In this example we want to find the biaxial strain in the (001) plane at which the volume per atom of SnPb5Se2S4 (P1) comes to 28.230 Å³, within 0.040 Å³. We answer this with calculations using PET-OMat-S in UPET 0.3.1. Only -0.5, 0, +0.5 and +1 % are available as settings for the runs, and any answer must be chosen from among them.

To get started, we calculate at 0 % and obtain 27.734 Å³.

Because the current value is too low, we need to push it the other way. Here a basic physical fact helps: stretching a crystal usually gives it more volume. Following it, we choose +1 % and obtain 28.208 Å³.

This is close enough to 28.230 Å³ to count as a match, so no further runs are needed. In total we made two runs.